# Tuning the volume per atom of KLaSn2O6 (P4/mmm) by biaxial strain in the (001) plane

The target is a volume per atom of 14.131 Å³ for KLaSn2O6 (P4/mmm), to within 0.020 Å³. The setting varied is biaxial strain in the (001) plane, and each run uses MACE-MPA-0 in MACE. Of all possible settings, only 0, +0.8, +1.6 and +2.4 % are covered by calculations.

The first run, at 0 %, gives 13.815 Å³. The value so far is too low. Since stretching a crystal usually gives it more volume, the next setting is +1.6 %, on the side this points to. It gives 14.125 Å³. Here the result is close enough to 14.131 Å³ to fall within the tolerance, which ends the search.